Calculations with SevenNet-0+D3(BJ) in SevenNet 0.13.0 are made one candidate at a time to find which of 12 crystals of three elements has a transverse speed of sound of 4.1 km/s, within 0.1 km/s. Previously calculated values of volume per atom are as follows.

\begin{tabular}{lr}
\hline
candidate & volume per atom (Å³) \\
\hline
AlGa4P5 (R3m) & 20.16 \\
HfPdGe (half-Heusler) & 18.61 \\
AlIn3O6 (R3) & 11.79 \\
Si6SnC7 (R3m) & 11.07 \\
HfNbO4 (C2/m) & 14.06 \\
ScInO3 (R3m) & 13.01 \\
HgCdTe2 (Cm) & 35.03 \\
RbKS (P4/nmm) & 32.98 \\
ZnCd2O3 (Imm2) & 15.02 \\
Al3Ga4As7 (C2) & 22.84 \\
ZnIn2Se4 (Ama2) & 26.78 \\
YAlO3 (Imma) & 10.21 \\
\hline
\end{tabular}

Earlier results for crystals of three elements show that a larger volume per atom mostly comes with a lower transverse speed of sound. This trend guides the choice of candidates. The first candidate is ZnIn2Se4, with a calculated transverse speed of sound of 1.6 km/s. With the result too low, the search turns to a smaller volume per atom. YAlO3, with 10.21 Å³, gives 4.1 km/s. This crystal therefore meets the criterion, and the search stops after two runs.